Finding the pressure that gives NbInO4 (P-4m2) the wanted density

The aim here is to find the pressure at which NbInO4 (P-4m2) has a density of 6.896 g/cm³, within 0.010 g/cm³. The calculations use PBEsol in VASP. We only have calculations at 0, 2, 4 and 6 GPa, so those are the settings to choose from.

A first calculation at 0 GPa comes out at 6.742 g/cm³.

So far the result is too low. We know that pressure raises the density, so the search moves to 4 GPa. That run gives 6.892 g/cm³. It is within the tolerance, so the search is done after two runs.